This memo records a search for the biaxial strain in the (001) plane at which CoSe (P4/nmm) has a strain normal to the plane of -2.89 %, within 0.20 %, using LDA in Quantum ESPRESSO. The set of permitted settings is -2, -1, +1 and +2 %. Runs outside this set are not possible.

At -1 %, the first result is 0.74 %.

The current value is too high. Since a crystal that is stretched in a plane usually gets thinner across it, the next run uses +1 %. It gives -1.14 %.

By a linear estimate, the target lies at about +2.9 %. Running at the nearest available setting, +2 %, gives -2.77 %.

This satisfies the tolerance, so no further runs are needed. Total: three runs.